The search here runs through 11 crystals that contain tungsten, looking for a maximum zone-centre phonon frequency without LO shift of 172.00 cm⁻¹ within 20.00 cm⁻¹. Each candidate is calculated in turn with PET-OMat-S, using UPET.

As a starting point, here is the volume per atom of each candidate from earlier calculations.

| candidate | volume per atom (Å³) |
|---|---|
| Ta2W3Mo (Cmm2) | 16.7 |
| HfNb2WN4 (P2/m) | 11.0 |
| Nb3W (P2/m) | 17.6 |
| Ta4W3 (R3m) | 17.8 |
| W2MoSi5Ge (Cm) | 13.9 |
| VWN2 (C2/c) | 9.5 |
| Cr2WN3 (P-6m2) | 9.0 |
| Ta3Al2W3C4 (P-3m1) | 13.0 |
| W3Mo5N8 (Cm) | 10.2 |
| TaW2CN2 (P3m1) | 10.7 |
| NbWMo2 (P2/m) | 16.4 |

Guided by earlier results for crystals that contain tungsten, the search relies on the finding that those with a larger volume per atom mostly show a lower maximum zone-centre phonon frequency without LO shift.

The first candidate is NbWMo2, and its maximum zone-centre phonon frequency without LO shift comes out as 253.00 cm⁻¹. Since the value is above the target, Ta4W3 follows, its volume per atom of 17.8 Å³ being larger. It returns 172.17 cm⁻¹. This crystal fits, and the search ends here.